## A crystal with the chosen formation energy among crystals that contain titanium

This entry searches 11 crystals that contain titanium for one with a formation energy of -2.9624 eV/atom, allowing 0.1000 eV/atom. I calculate candidates in turn with SevenNet-l3i5, using SevenNet.

The mean nearest-neighbour distance of each candidate is known from earlier calculations and is listed below.

| candidate | mean nearest-neighbour distance (Å) |
|---|---|
| TiTaSi4 (Amm2) | 2.52 |
| TiSnO3 (cubic perovskite) | 2.14 |
| Sr2TiGeO6 (Fm-3m) | 2.09 |
| Li4TiS3O (Cmc2_1) | 2.09 |
| Ti3NbAl2C2 (P-3m1) | 2.31 |
| HfTi3S8 (Cmmm) | 2.39 |
| TiAlNiRu (P4mm) | 2.59 |
| TiSiO4 (C2) | 1.71 |
| HfTi2TaO8 (P-4m2) | 1.98 |
| TiTaN2 (P4/mmm) | 2.16 |
| TiFe2 (P6_3/mmc) | 2.48 |

For crystals that contain titanium, those whose mean nearest-neighbour distance is larger have mostly had a formation energy that is higher as well, according to earlier results. That guides which candidate comes next.

1. Starting with Ti3NbAl2C2, the formation energy is -0.7289 eV/atom.
2. Too high, so I pick TiSiO4, whose mean nearest-neighbour distance is smaller at 1.71 Å. Its result is -2.8904 eV/atom.

That matches the target of -2.9624 eV/atom, and the search stops after two runs.